Finding the pressure that gives V2GeSn (Pmmm) a chosen Fermi velocity

Calculations with PBEsol, run in VASP 6.6.1, can tell us at which pressure the Fermi velocity of V2GeSn (Pmmm) comes to 3.73 ×10⁵ m/s, within a tolerance of 0.01 ×10⁵ m/s. It helps to keep in mind that the calculations cover just 0, 4, 8 and 12 GPa, and nothing beyond these settings.

At 0 GPa, the starting point, the result is 3.54 ×10⁵ m/s.

The first run already used a setting at one end of the available range, and its result came out too low. That leaves only settings on one side to try, so the next run uses 4 GPa. It gives 3.65 ×10⁵ m/s.

If the result changed in a straight line, the target would lie at about 6.9 GPa. The run at 8 GPa, the nearest available setting, gives 3.73 ×10⁵ m/s.

With this, the target of 3.73 ×10⁵ m/s is met within the tolerance, and no further runs are needed.